Which of 15 crystals of space group F-43m has a mean nearest-neighbour distance of 2.99 Å, within 0.02 Å? We calculate the mean nearest-neighbour distance with PET-MAD-S 1.6 in UPET, one candidate at a time. The mean atomic mass of each candidate, known beforehand, appears below.

```
candidate    mean atomic mass (u)
MgZrInIr                   105.64
LiCdAuSn                   108.76
Li2GaPt                     69.67
AuHg2Bi                    201.78
CsKPdF6                     43.60
CsRbInAgI6                 120.25
Li2CuSb                     49.80
Ag2AuBi                    155.42
HfTiIr4                    165.87
Li2HgSn                     83.30
Ta4AlTe4Se4                121.31
Li2AuSb                     83.15
Li2AgSb                     60.88
Li2AgSn                     60.12
LiIn2Cu                     75.03
```

Earlier results for crystals of space group F-43m show a trend: the mean atomic masses and mean nearest-neighbour distances mostly rise together. This trend steers the choice of the next candidate.

The first calculation treats Li2GaPt and yields 2.60 Å.

The result stays under the target. The next candidate, Ag2AuBi, has a higher mean atomic mass (155.42 u) and gives 2.99 Å.

That is within the tolerance, so this crystal is the one sought. The search stops here.